### Cd2SiSnO6 (R3): adjusting biaxial strain in the (10-10) plane to reach a set minimum direct gap

The question was at which biaxial strain in the (10-10) plane the minimum direct gap of Cd2SiSnO6 (R3) reaches 1.736 eV, within 0.007 eV. We answered it with PBEsol calculations in VASP. The possible settings were -3.6, -2.4, -1.2 and 0 %, and runs were restricted to these.

Starting at -2.4 %, we obtained 1.782 eV. Because the value was too high and one run gave no direction, we made a second run at 0 %. It came out at 1.679 eV.

Following a straight line through the last two points, the target should be reached near -1.3 %. We used -1.2 %, the nearest available setting, and obtained 1.736 eV. With that, the target was met and the search was closed.

For reference, all runs are given below in the order in which they were performed.

| strain (%) | minimum direct gap (eV) |
|---|---|
| -2.4 | 1.782 |
| 0 | 1.679 |
| -1.2 | 1.736 |